Matching a wanted minimum direct gap within crystals that contain tungsten

The target is a minimum direct gap of 1.43 eV, within 0.06 eV, and the candidates are 16 crystals that contain tungsten. Calculations with r2SCAN in VASP 6.6.1 are run for one candidate after another. The crystal structures used here were relaxed beforehand with rev-vdW-DF2.

Each candidate's mean atomic mass is already known. The table below lists these values.

```json
[
  {"candidate": "WS2", "structure": "P6_3/mmc", "mean atomic mass (u)": 82.65},
  {"candidate": "WMoSe4", "structure": "P-6m2", "mean atomic mass (u)": 99.28},
  {"candidate": "WSiGeO6", "structure": "P2", "mean atomic mass (u)": 42.28},
  {"candidate": "W3MoTe8", "structure": "Imm2", "mean atomic mass (u)": 139.02},
  {"candidate": "WTeS", "structure": "P6_3mc", "mean atomic mass (u)": 114.50},
  {"candidate": "WSe2", "structure": "P6_3/mmc", "mean atomic mass (u)": 113.93},
  {"candidate": "W2TeSe3", "structure": "P3m1", "mean atomic mass (u)": 122.03},
  {"candidate": "VReW2S8", "structure": "Imm2", "mean atomic mass (u)": 71.78},
  {"candidate": "W2Mo2Te7S", "structure": "Pm", "mean atomic mass (u)": 123.74},
  {"candidate": "WMoTe4", "structure": "Pmmn", "mean atomic mass (u)": 131.70},
  {"candidate": "W3SnSeS7", "structure": "P3m1", "mean atomic mass (u)": 81.14},
  {"candidate": "WMoO6", "structure": "Pmn2_1", "mean atomic mass (u)": 46.97},
  {"candidate": "W3MoTeSe7", "structure": "P3m1", "mean atomic mass (u)": 110.66},
  {"candidate": "W2SeS3", "structure": "P3m1", "mean atomic mass (u)": 90.47},
  {"candidate": "WMo3Se8", "structure": "P-6m2", "mean atomic mass (u)": 91.95},
  {"candidate": "W2Mo2Te7S", "structure": "Cm", "mean atomic mass (u)": 123.74}
]
```

In earlier results for crystals that contain tungsten, the minimum direct gap mostly falls as the mean atomic mass rises, so that a higher mean atomic mass goes with a smaller minimum direct gap. The candidates are chosen accordingly.

The search begins with WSiGeO6, which gives 3.08 eV. The last result exceeds the target, so W2TeSe3 is calculated next, with a higher mean atomic mass of 122.03 u. It gives 1.19 eV. The last two results, joined by a straight line, meet the target at a mean atomic mass of about 111.90 u. Of the remaining crystals, W3MoTeSe7 (110.66 u) is closest. It gives 1.04 eV. The value for W3MoTeSe7 went in the wrong direction, despite what the mean atomic mass suggested. The mean atomic mass alone does not fix the result, so the search carries on. To bring the value up, the next candidate should have a lower mean atomic mass. The choice is WMo3Se8, at 91.95 u, which gives 1.41 eV. That meets the target of 1.43 eV within the tolerance, and the search stops after four runs.